# Target change in volume per atom within arsenic-doped crystals that contain phosphorus: candidate search

The change in volume per atom is calculated with r2SCAN in VASP 6.6.1 for one candidate at a time, until one of 9 arsenic-doped crystals that contain phosphorus gives 0.99 % within 0.02 %.

Earlier calculations give the following values of distance to the site's neighbours for the candidates.

```
candidate  crystal structure                      defect  mean distance to neighbours (Å)
InPd5P                P4/mmm  As-doped, cell of 28 atoms                            2.484
Nb2PC               P6_3/mmc  As-doped, cell of 32 atoms                            2.631
AlGaIn4P6               P3m1  As-doped, cell of 36 atoms                            2.501
SrPdP               P6_3/mmc  As-doped, cell of 24 atoms                            2.482
HfRuP                  P-62m  As-doped, cell of 27 atoms                            2.677
Na4HgP2                 R-3m  As-doped, cell of 28 atoms                            2.482
TiMoP2                  Imm2  As-doped, cell of 36 atoms                            2.544
TaPO5                   C2/c  As-doped, cell of 28 atoms                            1.682
BP               zinc blende  As-doped, cell of 32 atoms                            2.044
```

Among arsenic-doped crystals that contain phosphorus, a larger distance to the site's neighbours has mostly been found together with a smaller change in volume per atom in earlier calculations, and the search is guided accordingly.

1. As-doped BP is calculated first, giving 1.04 %.
2. Since the value is too high, As-doped SrPdP is calculated next for its larger distance to the site's neighbours of 2.482 Å. The result is 0.97 %.

With two runs made in total, this crystal is identified as the one sought.